The question is which biaxial strain in the (100) plane brings the mean nearest-neighbour distance of Ti2SeS (Imm2) to 2.563 Å, within 0.001 Å. Calculations with GFN1-xTB in tblite answer it. Runs are possible only at -1.5, -0.75, 0, +0.75 and +1.5 %.

Run one is at 0 %. It gives 2.575 Å. The value so far is too high. It is known that stretching a crystal usually moves its atoms apart. This points to −0.75 %. The run there gave 2.569 Å.

Fitting a straight line to the last two points puts the target at about −1.50 %. The run at −1.5 %, the nearest option, gives 2.563 Å. This meets the target of 2.563 Å within the tolerance. The search stops after three runs.